Matching a wanted band gap within crystals that contain chlorine

The question is which of 16 crystals that contain chlorine has a band gap of 1.21 eV. A tolerance of 0.20 eV is allowed. Each candidate is calculated one at a time with revTPSS in VASP 6.6.1. The structures used here come from a relaxation with r2SCAN.

For every candidate, the mean atomic mass is already known. It is listed below.

```
candidate     structure  mean atomic mass (u)
Cd2AsCl           P-6m2                  83.8
LiAgCl2            R-3m                  46.4
KLiSn4Cl10         I422                  54.7
CsClO4            F-43m                  38.7
In4Br3Cl             Cm                  91.8
Pb4CCl4          I4/mmm                 109.2
CsAgCl2            Cmcm                  77.9
KClO3            P2_1/m                  24.5
MnH4BrClO2           Cm                  22.9
Cs3Mg3Br7Cl2       C2/m                  73.5
InCl               Cmcm                  75.1
Cs2SnPCl          P-6m2                  90.2
Cs2SnCl6          Fm-3m                  66.4
Ca2Br3Cl             Pm                  59.2
Na2Hf3Cl8           R3m                  66.5
VCuCl2F            P2/m                  40.9
```

For crystals that contain chlorine, mean atomic masses and band gaps mostly move in opposite directions in earlier results. So a higher mean atomic mass points to a smaller band gap. The choice follows this rule.

The first candidate is Ca2Br3Cl. Its band gap comes out as 4.87 eV.

The result lies above the target. So we move to a higher mean atomic mass. Pb4CCl4, with 109.2 u, gives 0.00 eV.

Draw a straight line through the last two points. It meets the target near a mean atomic mass of 96.8 u. In4Br3Cl is closest, at 91.8 u, and yields 1.07 eV.

This crystal meets the target of 1.21 eV. The search stops here.